A survey of crystals that contain chlorine for a chosen density

Which of 9 crystals that contain chlorine has a density of 2.263 g/cm³, within 0.200 g/cm³? The density is determined for one candidate at a time with VASP 6.6.1 using PBE.

The following table records the mean atomic mass, already known for every candidate.

```
candidate    structure  mean atomic mass (u)
Na4ICl3             P1                    41
Ca3Cl2          P4/mmm                    38
Si3Cl2           P-6m2                    31
CdCl       zinc blende                    74
BeBCl2           P-3m1                    23
CaCl          wurtzite                    38
AuBCl            P-6m2                    81
GdCl          wurtzite                    96
ZrCl5           P6/mmm                    45
```

Since earlier results for crystals that contain chlorine show that those with a higher mean atomic mass mostly have a higher density, the mean atomic mass of each candidate offered a guide to where its density would lie.

Beginning with ZrCl5, one obtains a density of 3.426 g/cm³.

The value lies above the target, which points to a candidate whose mean atomic mass is lower. For BeBCl2, with 23 u, the result is 2.258 g/cm³.

This value matches the target of 2.263 g/cm³ within the tolerance, so this crystal is the one sought.